The task is to find the pressure at which Ba2ZrTiO6 (Pmm2) has a minimum direct gap of 2.683 eV, to within 0.009 eV. The answer is sought through PW91 calculations in ABINIT. Before these calculations, the structures were relaxed with PBEsol. Results can be obtained at 0, 2, 4 and 6 GPa and at no other setting.

A first run at 0 GPa gives 2.748 eV. At the extreme setting used first, the value was too high. This leaves only the settings on one side to be tried. The run at 2 GPa gives 2.745 eV. Since the last step helped but fell short, the setting is taken further, to 4 GPa, where the result is 2.705 eV. Linear estimation from the last two runs suggests 5.1 GPa. Taking the nearest available setting, 6 GPa, one obtains 2.659 eV. The search ends without a setting within the tolerance. Neighbouring settings 4 GPa and 6 GPa give results on either side of 2.683 eV. Of these, 4 GPa is closer, with 2.705 eV. Interpolating linearly places the target at about 5.0 GPa.

All runs are summarised in the table below, in chronological order.

```
pressure (GPa)  minimum direct gap (eV)
0                                 2.748
2                                 2.745
4                                 2.705
6                                 2.659
```